Which of 16 crystals of space group Cm has a minimum direct gap of 2.521 eV, within 0.100 eV? The candidates are calculated one by one with PBEsol in Quantum ESPRESSO.

The table below lists the candidates together with their mean atomic masses, which are already known.

```
candidate	mean atomic mass (u)
K3Na3Au6As4	104.24
YGaIn4N6	58.50
AlGa2B3N6	23.57
Al4Ga2Sb5As	77.59
Zn3CdTe4	102.37
GaIn2B3N6	34.65
Al2B3N5	15.64
MgZnCd3Te5	106.49
AlB3PN3	16.55
Sc3AlIn3N7	43.17
Sc4AlGaIn2N8	38.64
AlGa4BN6	33.39
Ga3InP4	55.99
Mg10TeSe8S	51.72
B4SbAs3	48.72
Ba2SrTi3O9	43.32
```

In earlier results for crystals of space group Cm, the mean atomic mass and the minimum direct gap mostly move in opposite directions: a higher mean atomic mass goes with a smaller minimum direct gap. This is used to select candidates.

Starting with Al4Ga2Sb5As, the calculation gives a minimum direct gap of 0.460 eV. With the value too low, Al2B3N5 is chosen next for its lower mean atomic mass of 15.64 u. Its result is 2.985 eV. A straight line through the last two results puts the target at a mean atomic mass of about 27.02 u. Of those left, AlGa2B3N6 comes nearest (23.57 u), and it gives 3.677 eV. The result for AlGa2B3N6 moved away from the target, contrary to the rule of thumb, so the mean atomic mass is evidently not the only factor. The search continues. Since the value is too high, a candidate with a higher mean atomic mass follows, namely Ga3InP4 with 55.99 u. The calculation gives 1.133 eV. A straight line through the last two results puts the target at a mean atomic mass of about 38.30 u. Of the remaining candidates, Sc4AlGaIn2N8 comes nearest (38.64 u), and it gives 1.024 eV. Contrary to expectation from the rule of thumb, the result for Sc4AlGaIn2N8 moved away from the target. The mean atomic mass is thus only a partial guide, and the search goes on. With the value too low, AlGa4BN6 is chosen next for its lower mean atomic mass of 33.39 u. Its result is 2.492 eV. The result matches the target of 2.521 eV, so this is the crystal that was looked for.